Calculations with MACE-MPA-0 in MACE were used to locate the share of P replaced by As at which the lattice parameter c of EuZn2P2 (P-3m1) came to 6.93 Å, within 0.01 Å. Only the settings 0, 16.7, 66.7, 83.3 and 100 % were available for the calculations.

A first calculation was performed at 100 % and yielded 7.11 Å. An extreme setting was used first, and its result was too high. This left settings on one side only. Of these, 66.7 % was calculated next, with a result of 7.05 Å. A linear estimate from the last two runs placed the target near 0 %. The run at 0 %, the closest available setting, yielded 6.87 Å. A linear estimate based on the last two runs gave about 22 %, and the next calculation was made at the nearest setting, 16.7 %. It gave 6.92 Å. This met the target of 6.93 Å within the tolerance, completing the search after four runs.

Each run reported above appears in the table below, listed in the order in which it was made.

```
share replaced (%)  c (Å)
100                  7.11
66.7                 7.05
0                    6.87
16.7                 6.92
```